## How a crystal with a target longitudinal speed of sound is picked out from crystals of three elements

Here it is shown how one of 10 crystals of three elements can be found with a longitudinal speed of sound within 0.100 km/s of 6.023 km/s. Each calculation is made with MACE-MPA-0 in MACE and covers a single candidate.

For each candidate, the mean nearest-neighbour distance has been calculated before. The values are as follows.

```
candidate	mean nearest-neighbour distance (Å)
ScTaO4 (P2_1)	2.03
Cu2AgPt (P2)	2.69
TaVC (P3m1)	2.10
In4As3N (P-43m)	2.40
ScSbO4 (I4_1/amd)	1.94
NbRuSi (half-Heusler)	2.59
ScAlO3 (R32)	1.97
MgZn4O5 (R3m)	2.00
Hf3Cr2Al3 (P6_3/mcm)	2.66
GaFe3O6 (R3)	1.99
```

Earlier results for crystals of three elements show that those with a larger mean nearest-neighbour distance mostly have a lower longitudinal speed of sound. This is used to guide the choice of the next candidate. A value of 6.766 km/s is obtained for ScTaO4, the first candidate. This result is too high, so a crystal with a larger mean nearest-neighbour distance is chosen next: TaVC, whose mean nearest-neighbour distance is 2.10 Å. It gives 5.993 km/s. This result lies within the tolerance, and the search among the crystals is stopped here after two runs.